At which biaxial strain in the (001) plane does the mean nearest-neighbour distance of V2O5 (P2_1/m) reach 1.665 Å, within 0.001 Å? Calculations with HSE06+D3(BJ) in the unnamed code answer this. Only the values -2.4, -1.2, 0, +1.2 and +2.4 % can be sampled in the calculations.

A first run at -2.4 % yields 1.659 Å. The value so far is too low. We know that stretching a crystal usually moves its atoms apart. The next run therefore used -1.2 %. It gave 1.665 Å. This value is close enough to the target. The search is complete after two runs.